At which biaxial strain in the (010) plane does the minimum direct gap of CdSnO3 (C2/m) reach 0.40 eV, within 0.01 eV? PBE calculations in VASP answer this. The answer is limited to the computed settings, which are -3, -2, -1 and 0 %.

First run: 0 %, giving 0.35 eV. Because the first run, at the end of the range, gave too low a value, all remaining candidates lie on one side. The next is -1 %, with a result of 0.40 eV. This is within the tolerance of the target, and the search ends after two runs.